The aim was to find which of 12 crystals of three elements has a volume per atom of 21.2 Å³ to within 0.9 Å³. Candidates were calculated one after another with SIESTA at the PBE level.

The candidates are listed below together with their known mean atomic mass.

```
candidate        mean atomic mass (u)
SrMgS2 (R-3m)                      44
Al3CoRh (P3m1)                     49
AlAgS2 (I-42d)                     50
Na3LiI4 (Pm-3m)                    73
GeSn2C (Pmm2)                      81
TlPbI3 (Cmcm)                     158
Ti2CO (R-3m)                       31
In3As2N (Immm)                     85
CoAuB2 (Amm2)                      69
CsLaS2 (R-3m)                      84
Mg5Zn5Ag2 (Pm)                     55
LuNbS4 (I-4m2)                     66
```

Among crystals of three elements, a higher mean atomic mass has been found in earlier results to go mostly with a larger volume per atom, and the selection was guided accordingly. A value of 33.1 Å³ was obtained for the first candidate, Na3LiI4. This result is too high, so a crystal with a lower mean atomic mass was chosen next: Ti2CO, whose mean atomic mass is 31 u. It gave 10.2 Å³. Fitting a straight line to the last two results pointed to a mean atomic mass of about 51 u. Next was AlAgS2, with 50 u, the nearest available. Result: 21.8 Å³. Since this result lies within the tolerance, the search was concluded with this crystal.